## Li2MgPb (P6_3/mmc): biaxial strain in the (10-10) plane required for a given strain normal to the plane

This report covers a search for the biaxial strain in the (10-10) plane that gives Li2MgPb (P6_3/mmc) a strain normal to the plane of -0.4 % within 0.1 %, based on r2SCAN calculations in VASP. No settings other than -2.4, -1.2, +1.2 and +2.4 % can be run.

A first run at -2.4 % gives a value of 0.9 %.

Status: the value is too high. It is known that a crystal that is stretched in a plane usually gets thinner across it. Setting +1.2 % lies on the side this indicates, and its result is -0.4 %.

This agrees with the target within tolerance, which ends the search.